## Going through crystals that contain tungsten to hit a chosen formation energy

Goal: find, among 10 crystals that contain tungsten, a crystal with a formation energy of -1.7953 eV/atom, within 0.0700 eV/atom. We run PBE in VASP 6.6.1 on one candidate at a time.

We start from the mean atomic mass of each candidate, which is already known:

| candidate | structure | mean atomic mass (u) |
|---|---|---|
| W3Si4Ge2 | Cm | 89.90 |
| TiTa2WO8 | Pm | 60.13 |
| HfW5Si9 | Fmm2 | 90.03 |
| Ni5W6Mo4 | P4_2/mnm | 118.69 |
| AlIn5WO12 | P1 | 51.42 |
| ZrVW | Imma | 108.67 |
| NbW3Si8 | C2/m | 72.43 |
| V2WGe6 | C222 | 80.17 |
| Fe2WB3 | Cmcm | 54.66 |
| Nb2W2C3 | I4/mmm | 84.22 |

Here's a helpful pattern: among crystals that contain tungsten, the mean atomic mass and the formation energy tend to rise together. A higher mean atomic mass mostly means a higher formation energy. We start with Fe2WB3, and its formation energy comes out at -0.2993 eV/atom. Since the result is above the target, we pick AlIn5WO12 with its lower mean atomic mass of 51.42 u. That gives -1.8400 eV/atom. This one meets the target of -1.7953 eV/atom within the tolerance, which makes it the crystal we were after.